For HfNi2Si2 (I4/mmm), which biaxial strain in the (001) plane gives a mean nearest-neighbour distance of 2.368 Å, to within 0.001 Å? Calculations with PET-OMAD-S, run in UPET 0.3.1, will tell us. The set of available settings is limited to -2.4, -1.2, 0, +1.2 and +2.4 %.

The first calculation is made at -1.2 % and gives 2.363 Å.

The value so far is too low. Since stretching a crystal usually moves its atoms apart, the next setting should be 0 %, which gives 2.368 Å. This result is close enough to the target, so no further runs are needed.